## The strain along [0001] under uniaxial stress that brings Sn4TeSe4S3 (P3m1) to the wanted transverse strain

I search for the strain along [0001] under uniaxial stress that gives Sn4TeSe4S3 (P3m1) a transverse strain of 0.319 %, within 0.030 %. The runs use r2SCAN+D3(BJ) in VASP. I can run the calculations at -3, -1.5, +1.5 and +3 % and at no other settings.

The first result, at −1.5 %, is 0.137 %. At this point the result is too low, and a crystal that is stretched in one direction usually shrinks across it. That points to −3 %, and the run there gives 0.314 %. This lies within the tolerance, so I stop the search.